The task: find the pressure at which CS2 (Cmce) has a median optical transition energy of 7.1 eV, within 0.1 eV. We calculate with r2SCAN+D3(BJ) (shifted to the DD-r2SCANH gap) in VASP. We treat the settings as a discrete list: 0, 0.5, 1 and 2 GPa. A run at any value outside this list is not possible.

We begin at 0.5 GPa, which gives 6.7 eV. The result is below the target. To find the direction, we run at 0 GPa as well, and obtain 7.1 eV. With this value inside the tolerance, the search is complete after two runs.